### The surface energy across films that contain gallium and the crystal closest to a target

Out of 12 films that contain gallium, we want the one with a surface energy of 0.60 J/m², within 0.03 J/m². Candidates are calculated in turn with SevenNet-l3i5, using SevenNet.

For each candidate, the mean nearest-neighbour distance is already known from earlier calculations, as listed here.

| candidate | crystal structure | film | mean nearest-neighbour distance (Å) |
|---|---|---|---|
| AlGaAsN(11-20) | P3m1 | 5.4 Å | 2.0058 |
| Ga2In3AsP4(11-20) | R3m | 6.2 Å | 2.4531 |
| Ga4SbAs3(010) | Cm | 10.2 Å | 2.4813 |
| V4GaS8(001) | F-43m | 4.9 Å | 2.2835 |
| Ga2In2SbAs3(010) | Cm | 8.4 Å | 2.5558 |
| AlGa2In2As5(11-20) | R3m | 6.3 Å | 2.5096 |
| NbGaO4(010) | P2/c | 11.1 Å | 1.9127 |
| GaInBi2(001) | P4_2/nmc | 4.9 Å | 2.9681 |
| Al2GaAs2P(11-20) | P3m1 | 7.9 Å | 2.4040 |
| AlGaInN3(100) | P2_1 | 14.7 Å | 1.9460 |
| GaSb(100) | I-4m2 | 10.9 Å | 2.9422 |
| AlGaInP3(11-20) | P3m1 | 7.9 Å | 2.3820 |

For films that contain gallium, earlier results point to a pattern: when the mean nearest-neighbour distance is larger, the surface energy is mostly lower. We choose candidates with that in mind.

For AlGaInN3(100), the first candidate, the surface energy is 1.41 J/m².

Too high, which points to a larger mean nearest-neighbour distance. Ga2In2SbAs3(010), at 2.5558 Å, gives 0.36 J/m².

The linear estimate from the last two results is a mean nearest-neighbour distance of about 2.4164 Å. Of those left, Al2GaAs2P(11-20) is nearest at 2.4040 Å: 0.69 J/m².

A straight line through the last two results puts the target at a mean nearest-neighbour distance of about 2.4454 Å. The nearest remaining candidate is Ga2In3AsP4(11-20), at 2.4531 Å, and it gives 0.59 J/m².

That is close enough to 0.60 J/m². This crystal is the answer, and the search took four runs.